## Which of the films with (001) faces that contain oxygen reaches the wanted work function

Which of 13 films with (001) faces that contain oxygen has a work function of 0.93 eV, within 0.20 eV? The candidates were calculated one at a time with PBEsol in the unnamed code to answer this. The table below lists the mean nearest-neighbour distance of each candidate, as known from earlier calculations.

```
candidate        crystal structure                     film  mean nearest-neighbour distance (Å)
Sr2CrO4(001)                I4/mmm                   18.8 Å                               2.0814
Ti2WO5(001)                      –   10 Å, W at the surface                               1.8805
Nb2Cu3O8(001)                  P-1                   17.3 Å                               1.8861
Nb4O5(001)                P4_2/nmc                    4.8 Å                               2.0085
IrO2(001)                     Pa-3                    4.9 Å                               1.9040
Zn2Sn2SeO5(001)                  –  12 Å, Se at the surface                               2.0288
Ba2MoO4(001)                I4/mmm                   13.5 Å                               2.2184
VInO3(001)                    Pnma                   10.4 Å                               1.9584
CsSeO4(001)               I4_1/amd                   14.6 Å                               1.8911
RuO2(001)                   rutile                   20.1 Å                               1.9123
HfVO4(001)                    P2_1                   14.9 Å                               1.9590
SrVPbO4(001)                     –  13 Å, Pb at the surface                               2.1017
WO2(001)                    rutile                    5.3 Å                               1.8996
```

Since earlier results for films with (001) faces that contain oxygen mostly pair a larger mean nearest-neighbour distance with a smaller work function, candidates were chosen with this in mind.

The first calculation, for Ti2WO5(001), gives a work function of 4.45 eV.

To bring the value down, the search moves to a larger mean nearest-neighbour distance and takes Sr2CrO4(001) (2.0814 Å), which gives 2.52 eV.

The value is too high, which points to a crystal with a larger mean nearest-neighbour distance, and Ba2MoO4(001), whose mean nearest-neighbour distance is 2.2184 Å, yields 1.04 eV.

This is the crystal the search was looking for, so no further candidates were examined.